I want the strain along [010] under uniaxial stress that brings the volume per atom of ZrRuSi2Ge2 (C2) to 14.90 Å³, within 0.01 Å³, and I find it through PBEsol calculations in the unnamed plane-wave code. Only the following settings can be used for a run: -3, -2, -1 and 0 %.

I start at −1 %, which gives 15.02 Å³. So far the result has been too high. Stretching a crystal usually gives it more volume, which is why I chose −2 % for the next run. The result was 14.96 Å³. A straight line through the last two runs reaches the target at about −3.0 %. The nearest available setting is −3 %, which gives 14.89 Å³. That is within the tolerance, so the search stops here.